In this example, the question is at which strain along [1-100] under uniaxial stress the band gap of BN (P6_3/mmc) reaches 6.27 eV, within 0.01 eV. To answer it, we run calculations with GLLB-SC in GPAW. One detail to keep in mind is that the crystal structures were relaxed with rev-vdW-DF2 before these calculations were made. Before you choose, check which settings are available. The calculations exist only for 0, +0.5, +1 and +1.5 %.

Starting at 0 %, the result is 6.35 eV. The first run already used a setting at the end of the range, and its value came out too high. That leaves only the settings on one side of it, so the next run uses +1 %. It gives 6.29 eV. Next, we draw a straight line through the last two points. It meets the target near +1.33 %, so we run at +1.5 %, the closest setting, and get 6.27 eV. This result is close enough to the target of 6.27 eV, and the search stops here after three runs.